For InAgO2 (P6_3/mmc), the share of In replaced by Al is to be found at which the density equals 6.92 g/cm³ within 0.04 g/cm³. Runs are made with PBEsol in VASP. No settings other than 0, 16.7, 50, 83.3 and 100 % are available for runs.

A first calculation is made at 0 %, with the result 7.21 g/cm³. The first run was made at an extreme of the available settings, and the value obtained was too high. Only the settings on one side therefore remain, and 50 % is taken next. It gives 6.91 g/cm³. Agreement with the target within the tolerance is reached, and the search is closed, two runs having been made.